Matching a set density of states near the Fermi level within a group of films with (10-10) faces that contain iridium

Calculations with PBEsol in the unnamed code search 8 films with (10-10) faces that contain iridium for a density of states near the Fermi level of 1.487 states/eV per atom, within 0.030 states/eV per atom. One candidate is calculated at a time.

For each candidate, the mean nearest-neighbour distance was calculated earlier. These values appear below.

```
candidate          crystal structure    film  mean nearest-neighbour distance (Å)
IrRu(10-10)                    P-3m1   4.7 Å                                2.592
Lu4Zn2CuIr(10-10)               R-3m   6.9 Å                                2.787
Co3Ni2Ir(10-10)                P-3m1   4.4 Å                                2.362
Ir3W(10-10)                 P6_3/mmc   9.5 Å                                2.657
Al4NiIr2Ru(10-10)               R-3m   3.6 Å                                2.433
Co3IrRu2(10-10)                P-3m1   6.8 Å                                2.453
Ti3In3Ir2(10-10)               P-62m  12.6 Å                                2.651
IrMo(10-10)                     R-3m   4.7 Å                                2.519
```

Among films with (10-10) faces that contain iridium, a larger mean nearest-neighbour distance mostly goes with a lower density of states near the Fermi level, according to earlier results. The search made use of this.

The search begins with Ir3W(10-10), which gives 0.604 states/eV per atom.

This lies below the target. A smaller mean nearest-neighbour distance is needed. Co3Ni2Ir(10-10) has 2.362 Å and gives 1.486 states/eV per atom.

This is the crystal that was looked for. No further crystals were checked.